**Screening crystals that contain zinc for a wanted band gap**

Using GPAW with PBE, candidates among 11 crystals that contain zinc are calculated one by one until one has a band gap of 1.896 eV, within 0.080 eV. Geometries come from an earlier relaxation with r2SCAN.

Candidates with their known mean atomic mass:

```
candidate            mean atomic mass (u)
Mg3Zn3Se5S (Cm)                        58
Mg2ZnCdS4 (C2/m)                       44
ZnCdTe2 (P3m1)                        108
CaZnC2O6 (R-3)                         23
MgZn2 (cubic Laves)                    52
Mg3Zn2CdTe6 (P31m)                     90
Zn2Hg2TeSe2S (P3m1)                   106
YZn2InSi2N6 (P1)                       40
Zn3Cd3SeS5 (P3m1)                      64
Zn5Te4Se (Imm2)                        92
ZnPbS2 (P4mm)                          84
```

Earlier results for crystals that contain zinc show that those with a higher mean atomic mass mostly have a smaller band gap. This guides the choice.

Beginning with ZnCdTe2 gives 0.744 eV.

The result is below target. Next comes ZnPbS2, whose mean atomic mass is lower at 84 u, and it gives 0.000 eV.

The result for ZnPbS2 moved away from the target, against the rule of thumb. So the mean atomic mass is not all that counts. To bring the value up, YZn2InSi2N6 is chosen (mean atomic mass 40 u, lower). Result: 1.891 eV.

This is the crystal that was looked for, so the search stops here.